# Mg2In2CdSiO8 (Cm): choosing the biaxial strain in the (001) plane to reach a target mean nearest-neighbour distance

Using r2SCAN in VASP, we look for the biaxial strain in the (001) plane at which the mean nearest-neighbour distance of Mg2In2CdSiO8 (Cm) equals 1.930 Å to within 0.001 Å. Keep in mind that calculations can be run only at -1.6, -0.8, 0, +0.8 and +1.6 %, so the answer has to be one of these settings.

The first run, at 0 %, gives 1.927 Å. The result so far is too low, and stretching a crystal usually moves its atoms apart. On that basis the search continues with +1.6 %, which returns 1.934 Å. Drawing a straight line through the last two results, we expect the target at about +0.69 %. The nearest setting we can use is +0.8 %, and it gives 1.930 Å. With this result inside the tolerance, the search is complete. It took three runs in total.